**The mean nearest-neighbour distance of Y2TaNbO8 (Immm) as a function of pressure**

Using PET-OMat-S in UPET, we search for the pressure at which Y2TaNbO8 (Immm) has a mean nearest-neighbour distance of 2.0130 Å, to within 0.0020 Å. Calculations are available only at 0, 5, 10 and 20 GPa.

At 20 GPa, the first calculation yields 1.9907 Å. The value so far is too low. Since pressure usually brings the atoms closer together, the next run used 10 GPa, which gave 2.0126 Å. This result lies within the tolerance, which ends the search after two runs.